### Candidates for a given minimum direct gap among crystals that contain germanium

The question addressed is which of 8 crystals that contain germanium has a minimum direct gap of 0.497 eV, within 0.070 eV. The minimum direct gap is calculated one candidate at a time with LDA in GPAW. The volume per atom of each candidate, as known from earlier calculations, is listed in the following table.

| candidate | structure | volume per atom (Å³) |
|---|---|---|
| SiGe | Pmma | 20.93 |
| BaAlGeH | P3m1 | 20.21 |
| KGe3P3 | Pmc2_1 | 23.92 |
| Ge5SnN8 | R-3m | 10.29 |
| Mg2TiGeO6 | R3 | 9.73 |
| Li2MoGeO6 | R-3 | 9.25 |
| Ge2N2O | Cmc2_1 | 13.64 |
| MgGeO3 | R-3c | 10.47 |

For crystals that contain germanium, it is known from earlier results that a larger volume per atom mostly goes with a smaller minimum direct gap. Candidates are chosen with this in mind.

1. A first calculation was made for MgGeO3, giving 2.422 eV.
2. The last result lies above the target, which points to a crystal with a larger volume per atom. SiGe, at 20.93 Å³, produces 0.472 eV.

With this result, the crystal sought is identified, and the search is stopped.